Among 14 crystals of space group I-4 that contain phosphorus, one with an elastic constant C44 of 52.3 GPa (tolerance 2.0 GPa) is sought. Candidates are calculated one by one using PET-OMat-S in UPET. Starting point: formation energy per candidate, from earlier calculations.

| candidate | formation energy (eV/atom) |
|---|---|
| Al5BiP4 | −0.44 |
| CdCuGe2P4 | −0.06 |
| Al5AsP4 | −0.60 |
| AlGa4P5 | −0.46 |
| Al4GaP5 | −0.59 |
| Cd2SiSnP4 | −0.16 |
| Zn2SiSnP4 | −0.26 |
| LiAlSn2P4 | −0.30 |
| LiBePS4 | −0.74 |
| MgCdSn2P4 | −0.22 |
| NaGe2BiP4 | 0.02 |
| ZnSi2GeP4 | −0.07 |
| Ga5As4P | −0.35 |
| SrCdSn2P4 | −0.25 |

The choice of candidates follows a trend seen earlier for crystals of space group I-4 that contain phosphorus. Where the formation energy is higher, the elastic constant C44 is mostly lower. First candidate: MgCdSn2P4. Calculated elastic constant C44: 40.0 GPa. This is too low, so a crystal with a lower formation energy is next: Ga5As4P, with −0.35 eV/atom. It gives 51.2 GPa. This crystal meets the target, and no further candidates need to be checked.